This search runs through 8 crystals that contain erbium one by one. It stops at a degree of spin polarisation near the Fermi level of 81.79 %, within 0.60 %. All calculations use PBEsol in FLEUR MaX-R8.1. The geometries are PBE-relaxed. The table below gives the known mean atomic mass of each candidate.

```
candidate  structure  mean atomic mass (u)
LiErHg2      Heusler                 143.8
ErS        rock salt                  99.7
ErZn5         P6/mmm                  82.4
K3ErI6         Fm-3m                 104.6
ErS        NiAs type                  99.7
ErLu         WC type                 171.1
ErY          WC type                 128.1
ErAs       rock salt                 121.1
```

The choice is guided by earlier results for crystals that contain erbium. There, a higher mean atomic mass usually means a lower degree of spin polarisation near the Fermi level. Candidate one is ErZn5. Result: 88.46 %. That is too high. The next candidate has a higher mean atomic mass: K3ErI6, at 104.6 u. It gives 91.95 %. The result for K3ErI6 moved away from the target. This goes against the rule of thumb. The mean atomic mass alone does not decide the outcome. To bring the value down, the next candidate is LiErHg2, with a higher mean atomic mass of 143.8 u. Its result is 85.42 %. A straight line through the last two results puts the target at a mean atomic mass of about 165.6 u. Of the remaining candidates, ErLu comes nearest, at 171.1 u. It gives 81.71 %. This crystal meets the target of 81.79 %. The search stops.